Finding the biaxial strain in the (001) plane at which HfVO4 (P-42_1m) reaches a given volume per atom

Consider HfVO4 (P-42_1m). Calculations with MACE-MPA-0 in MACE 0.3.16 are used to find the biaxial strain in the (001) plane at which its volume per atom equals 11.83 Å³, to within 0.03 Å³. Only the settings -2, -1, 0, +1 and +2 % are open to calculation, so the search proceeds over this list alone.

At -1 %, the starting point, the result is 11.40 Å³. At this stage the value is too low. It is known that stretching a crystal usually gives it more volume, and so the setting +1 % should bring the value closer to the target. The run gives 11.67 Å³. A linear estimate from the last two points puts the target at roughly +2.2 %, so the next run is at +2 %, the nearest setting we can use. It yields 11.83 Å³. This is within the tolerance of the target, so the search ends here.